We are looking for a crystal among 10 crystals that contain iodine whose density of states near the Fermi level is 0.562 states/eV per atom to within 0.020 states/eV per atom. The density of states near the Fermi level is calculated for one candidate after another, using PBE in GPAW.

For each candidate, the mean nearest-neighbour distance is known from previous calculations. These values are collected here.

| candidate | structure | mean nearest-neighbour distance (Å) |
|---|---|---|
| MgCuPI | P4/mmm | 2.75 |
| GaCuBiI | P6_3mc | 2.61 |
| Rb2InAuI6 | Fm-3m | 3.22 |
| K2OsI5Br | I4mm | 2.94 |
| Cu2IN | P-4m2 | 2.15 |
| MnCdPI | P3m1 | 2.68 |
| Ga4Se2SI | Cm | 2.57 |
| VHI | P6_3/mmc | 2.11 |
| CoPtAsI | P3m1 | 2.54 |
| Cs2TlAuI6 | P4/mmm | 3.20 |

Among crystals that contain iodine, earlier results show that the density of states near the Fermi level is mostly lower when the mean nearest-neighbour distance is larger. This guided which candidate we tried.

Our first choice is MgCuPI, with a calculated density of states near the Fermi level of 0.621 states/eV per atom. The result is above the target. Following the rule of thumb, we turn to a larger mean nearest-neighbour distance and try K2OsI5Br (2.94 Å), which gives 0.575 states/eV per atom. This is the crystal we were looking for, so the search ends here after two runs.